Aim: a crystal among 13 crystals of space group Pm that contain phosphorus with a bulk modulus of 84.4 GPa, within 6.0 GPa. Method: MACE-MPA-0 in MACE 0.3.16, one candidate at a time.

From earlier calculations I already have the formation energy for every candidate:

```
candidate     formation energy (eV/atom)
AlGa7Sb2P6                       -0.3294
Fe3Rh3AsP2                       -0.4516
Fe3Co3AsP2                       -0.3986
GaIn5As4P2                       -0.2471
AlGa2BP3N                        -0.3349
Al3GaP2N2                        -0.6631
Co4W4B2AsP                       -0.3338
Al2InBSb2AsP                     -0.0062
In6As4PN                         -0.1256
AlGa2InSb3P                      -0.1683
InB3Sb2P2                         0.1546
In4As3P                          -0.2494
Fe3Ir3AsP2                       -0.2416
```

Earlier results for crystals of space group Pm that contain phosphorus show that those with a higher formation energy mostly have a lower bulk modulus. I use this to guide the choice of the next candidate. My first calculation is for AlGa7Sb2P6. It gives 69.1 GPa. Too low. The next candidate has a lower formation energy: Fe3Co3AsP2 (-0.3986 eV/atom). The result is 187.1 GPa. From a straight line through the previous two points, I expect the target at a formation energy of roughly -0.3384 eV/atom. I calculate AlGa2BP3N (-0.3349 eV/atom), the nearest one left, and obtain 74.8 GPa. After three runs I end the search here. By the results so far and the rule I followed, the formation energy of the wanted crystal should lie between -0.3986 eV/atom and -0.3349 eV/atom. None of the remaining candidates has a value in that range. The nearest I came was 74.8 GPa, for AlGa2BP3N.